### Setting the lattice parameter a of Sr2TiSnO6 (P4/mmm) by means of the pressure

At what pressure does the lattice parameter a of Sr2TiSnO6 (P4/mmm) come to 5.5921 Å, within 0.0040 Å? Calculations with PBEsol in VASP 6.6.1 provide the answer. Only a fixed set of settings could be run, namely 0, 3, 6 and 9 GPa.

I began at 6 GPa, which gave 5.5621 Å.

The last result was too low, and because pressure usually shortens the lattice parameters, the following run used 3 GPa. It returned 5.5910 Å.

With this value inside the tolerance, I ended the search, having made two runs.